SiGe2Sn (I-42d): finding the biaxial strain in the (001) plane that gives a chosen maximum zone-centre phonon frequency without LO shift

The task is to find the biaxial strain in the (001) plane that gives SiGe2Sn (I-42d) a maximum zone-centre phonon frequency without LO shift of 406.9 cm⁻¹, to within 1.0 cm⁻¹. The maximum zone-centre phonon frequency without LO shift is calculated with PET-MAD-S 1.6 in UPET 0.3.1. The available runs are limited to -3, -2, -1 and 0 %.

Starting at 0 %, we obtain 382.1 cm⁻¹. The opening run sat at one end of the range of settings. Its value is too low. This leaves only the settings on one side. The search continues with -2 %, which yields 396.7 cm⁻¹. A straight line through the last two runs reaches the target at about -3.4 %. The nearest available setting is -3 %, and it gives 406.3 cm⁻¹. The result falls within the tolerance around the target. The search is complete after three runs.